We search 15 crystals of space group P2 for a band gap of 1.7 eV, within 0.2 eV, calculating one candidate after another with r2SCAN in VASP. We used structures already relaxed with PBEsol and did not relax them again. For all candidates the mean atomic mass is known in advance:

```
candidate,mean atomic mass (u)
ZrHfSiGeO8,41.54
AuW2SbO8,67.87
CdCuW2O8,55.97
Hf2TiGeO8,50.46
NaInW2O8,52.79
ZrSiGeO6,31.99
NiCu2Ag,73.41
InCuW2O8,56.17
K3Na3Sb2O8,34.86
Sc5AlIn2N8,37.09
Sn2Sb,119.73
ZnHgSe2,105.98
Ge2Sb,89.01
InAgW2O8,59.86
ZrHfTiSiO8,39.47
```

Among crystals of space group P2, a higher mean atomic mass has mostly gone with a smaller band gap in earlier results. That guides which candidate we try.

1. The first calculation, for AuW2SbO8, gives a band gap of 1.4 eV.
2. Too low. We move to a lower mean atomic mass and take InAgW2O8, with 59.86 u, which gives 1.5 eV.

That matches the target 1.7 eV within the tolerance, so this is the crystal we wanted.